The aim is an isotopically pure lattice thermal conductivity at 300 K of 49.76 W/(m K) for MgZnO2 (R3m), within 0.10 W/(m K), by changing the biaxial strain in the (0001) plane. Each setting was calculated with PET-MAD-S 1.6, using UPET. One thing to be aware of is that the setting cannot be varied freely. Runs are possible at -2, -1, 0, +1 and +2 % and at no other values.

A first run at 0 % gives 47.50 W/(m K). Since the result falls short and one run says nothing about the direction, the next step is simply a test at -2 %. That gives 50.15 W/(m K). Since the target falls between the values at -2 % and 0 %, I tried -1 %, which lies in between. That gives 49.48 W/(m K). Between -2 % and -1 % there is no setting left to try, and neither result is within the tolerance of the target. The target, 49.76 W/(m K), lies between them. The nearest result is that of -1 %, 49.48 W/(m K), and a linear interpolation puts the crossing at about -1.4 %.